**A target Debye temperature among crystals of two elements**

The aim is a crystal with a Debye temperature of 470.1 K, within 30.0 K, chosen from 12 crystals of two elements. Candidates are calculated one by one with PET-OMAD-S in UPET 0.3.1.

Here is the mean nearest-neighbour distance of each candidate, as found in earlier calculations.

| candidate | mean nearest-neighbour distance (Å) |
|---|---|
| Si3N4 (P6_3/m) | 1.7373 |
| Zn2Pd3 (I4/mmm) | 2.5767 |
| CaCd (CsCl type) | 3.2621 |
| Ge9Sn (Cm) | 2.4719 |
| Li7Ge2 (Cmmm) | 2.5788 |
| TiAl2 (fluorite) | 2.6626 |
| SiGe9 (R3m) | 2.4360 |
| VN (WC type) | 2.0405 |
| CaSi2 (P4_132) | 2.5915 |
| ZnS (rock salt) | 2.5090 |
| SiGe2 (I4_1/amd) | 2.4015 |
| WSe3 (P2_1/c) | 2.4500 |

For crystals of two elements, I know from earlier results that the Debye temperature mostly falls as the mean nearest-neighbour distance rises. Where I need a lower Debye temperature, I pick a candidate whose mean nearest-neighbour distance is larger.

To begin, I calculate CaSi2 and obtain a Debye temperature of 281.1 K. That is too low, so I turn to a crystal with a smaller mean nearest-neighbour distance: SiGe2, at 2.4015 Å. It gives 369.6 K. From a linear estimate based on the last two results, the target should lie near a mean nearest-neighbour distance of 2.1857 Å. The closest remaining candidate is VN (2.0405 Å). It gives 1019.9 K. I was aiming for 470.1 K. By the guiding rule and what I have computed, the mean nearest-neighbour distance of the crystal I am after should lie between 2.0405 Å and 2.4015 Å. None of the remaining candidates sits in that interval, so I end the search. The closest was SiGe2, at 369.6 K.